**Search among crystals that contain strontium for a crystal with a prescribed Young's modulus**

Calculations with VASP at the r2SCAN level were carried out candidate by candidate to find which of 13 crystals that contain strontium has a Young's modulus of 243.53 GPa within 8.00 GPa. The formation energy of each candidate is known from earlier calculations and is listed in the following table.

```
candidate	formation energy (eV/atom)
SrO (zinc blende)	-2.801
SrZrO3 (P4/mbm)	-3.628
Sr2TiSnO6 (Fm-3m)	-2.990
Sr2YFeO6 (Fm-3m)	-2.744
SrIn2 (P6/mmm)	-0.545
Sr4H3F5 (P-43m)	-2.897
SrCa2AsBr3 (P4/mmm)	-2.131
SrCd2Bi2 (P-3m1)	-0.498
SrSe (rock salt)	-2.377
SrWO3 (cubic perovskite)	-2.578
SrPbO3 (Imma)	-1.950
SrAlSnH (P3m1)	-0.549
SrAgO2 (P4/mmm)	-1.702
```

Since earlier results for crystals that contain strontium show that a higher formation energy mostly goes with a lower Young's modulus, the candidates are chosen with this in mind.

The search starts with SrSe, which yields a Young's modulus of 73.49 GPa.

As the result is too low, SrZrO3 was taken next because of its lower formation energy, -3.628 eV/atom, and it gives 244.24 GPa.

With this result, the search has found the crystal it was looking for, after two runs.